The aim was to find the strain along [010] under uniaxial stress at which W5Si9Ge (Fmm2) has a volume per atom of 13.42 Å³, to within 0.01 Å³, using PET-MAD-S 1.6 calculations in UPET. Calculations are available only at -2.4, -1.6, -0.8 and 0 %, so the answer is limited to these settings.

Starting at 0 %, we obtain 13.51 Å³.

So far the result is too high. Because stretching a crystal usually gives it more volume, the search continued with -0.8 % and obtained 13.42 Å³.

With this the target of 13.42 Å³ is met within the tolerance, and the search is complete.